## Shear modulus across crystals that contain cadmium

Which of 14 crystals that contain cadmium gives a shear modulus of 25.5 GPa? We accept results within 0.9 GPa. Calculations use LDA in VASP 6.6.1, one candidate at a time.

The mean nearest-neighbour distance of every candidate is already known from earlier calculations. Here they are.

| candidate | structure | mean nearest-neighbour distance (Å) |
|---|---|---|
| Cd6TeSe3S2 | P3m1 | 2.569 |
| MgCdTe2 | P3m1 | 2.768 |
| In2Cd | antifluorite | 2.913 |
| MgCdS2 | P3m1 | 2.446 |
| Cd4TeSe2S | Pm | 2.581 |
| Cd2C | antifluorite | 2.482 |
| CsKCdSe2 | P-4m2 | 2.957 |
| CdSe | wurtzite | 2.608 |
| LiCdN | half-Heusler | 2.273 |
| Cd2Sn2Se3S | R3m | 2.806 |
| CdHgS2 | P-4m2 | 2.507 |
| Cd2SeS | R3m | 2.527 |
| CdSe | rock salt | 2.790 |
| Cd6SeS5 | P3m1 | 2.508 |

In earlier results for crystals that contain cadmium, candidates whose mean nearest-neighbour distance is larger mostly have a shear modulus that is lower. We rely on this when choosing.

Candidate 1 is CdSe (wurtzite). It gives 15.6 GPa.

This is too low. So we pick a crystal with a smaller mean nearest-neighbour distance: MgCdS2, at 2.446 Å. It gives 17.7 GPa.

Since the value is too low, we look for a smaller mean nearest-neighbour distance. LiCdN has 2.273 Å. It gives 32.3 GPa.

The mean nearest-neighbour distance range left open by the search is 2.273 Å to 2.446 Å. This range follows from the results so far and the rule used to pick candidates. There are no untried candidates inside it. The search therefore ends here, after three runs. Of the crystals tried, LiCdN came closest with 32.3 GPa.